### Determination of the biaxial strain in the (001) plane at which Co3NiSi8 (Cmmm) attains a target density

It was to be determined at which biaxial strain in the (001) plane the density of Co3NiSi8 (Cmmm) comes to 5.16 g/cm³ within 0.01 g/cm³. Calculations were performed with VASP 6.6.1 at the PBEsol level. The accessible settings are restricted to -1.6, -0.8, 0, +0.8 and +1.6 %, and no runs are possible at any other value.

At −0.8 %, a value of 5.12 g/cm³ was obtained in the first run. So far the result is too low. It is known that stretching a crystal usually lowers its density. Accordingly, −1.6 % is chosen as the next setting, and 5.17 g/cm³ is obtained. The target of 5.16 g/cm³ is thus met within the tolerance, and the search is ended after two runs. An exact value of 5.16 g/cm³ would, by interpolation between the runs, correspond to about −1.440 %.